This search targets a volume per atom of 13.37 Å³ (within 0.01 Å³) for GaInN2 (P3m1) by varying the strain along [0001] under uniaxial stress. All runs use PET-OMAD-S in UPET 0.3.1. The settings available to me were -1, -0.5, 0, +0.5 and +1 %, and I have no results in between.

I start at 0 % and obtain 13.43 Å³.

At this point my result was too high. It is known that stretching a crystal usually gives it more volume, so the next setting I chose was −1 %, and it yielded 13.37 Å³.

This matches the target of 13.37 Å³ within the tolerance, so I stopped the search after two runs.